# Which pressure gives the wanted density for In3Cu2 (C2/m)

Target: a density of 8.97 g/cm³ for In3Cu2 (C2/m), within 0.04 g/cm³. The setting to vary is the pressure. All runs use PET-MAD-S 1.6 in UPET. The search is limited to 0, 2.5, 5 and 7.5 GPa. Runs cannot be made at any other setting.

At 0 GPa, the first calculation gives 8.17 g/cm³. The value so far is too low. It is known that pressure raises the density. The next setting is therefore 5 GPa. It gives 8.72 g/cm³. The last two runs define a straight line. It meets the target near 7.3 GPa. The run is made at 7.5 GPa, the nearest setting, and gives 8.94 g/cm³. This is within the tolerance. The search ends.